### Finding a target ionisation energy among films that contain selenium

We look for an ionisation energy of 5.84 eV, within 0.04 eV, among 8 films that contain selenium. Each candidate is calculated in turn with BEEF-vdW in VASP. Before these calculations, the structures had been relaxed with HSE06.

For each candidate, the band gap is already available from earlier work. The table lists them.

```
candidate          crystal structure    film  band gap (eV)
Ba2HfSe4(100)                 I4/mmm  12.8 Å            0.8
SnPb4TeSe4(010)                  R3m   8.7 Å            0.9
SrAlGaSe4(101)                P4/nbm   7.2 Å            2.0
Zn4CdTe4Se(100)                 Imm2   8.6 Å            1.7
Pb2TeSe(010)                    C2/m  11.1 Å            0.3
InHgPSe(11-20)                   R3m   6.3 Å            1.0
Sr5TeSe4(001)                   I4/m  12.6 Å            2.3
Mg2Cd3Te3Se2(010)                 Cm   8.9 Å            1.8
```

Among films that contain selenium, a larger band gap has mostly gone with a higher ionisation energy in earlier results. The search uses this to pick candidates.

The search begins with SnPb4TeSe4(010), whose ionisation energy is 4.73 eV. The result is too low. We move to a crystal with a larger band gap, SrAlGaSe4(101) (2.0 eV), which gives 5.91 eV. A linear estimate through the last two points gives a band gap of about 1.9 eV. The remaining crystal closest to that is Mg2Cd3Te3Se2(010), at 1.8 eV. It comes out at 5.84 eV. Since this lies within the tolerance, the search ends with this crystal.